We seek the pressure at which the lattice parameter a of BP (wurtzite) reaches 3.18 Å within 0.01 Å, using calculations with GFN1-xTB in tblite. Computations were restricted to 0, 1.5, 3 and 6 GPa.

The first run, at 0 GPa, gives 3.22 Å. The result is too high. It is known that pressure usually shortens the lattice parameters, which points to 3 GPa. The run at 3 GPa gives 3.20 Å. From a straight line through the last two results, the target lies at about 6.0 GPa. We run at 6 GPa, the nearest setting available, and obtain 3.18 Å. The result matches the target of 3.18 Å within tolerance, and no further runs are needed.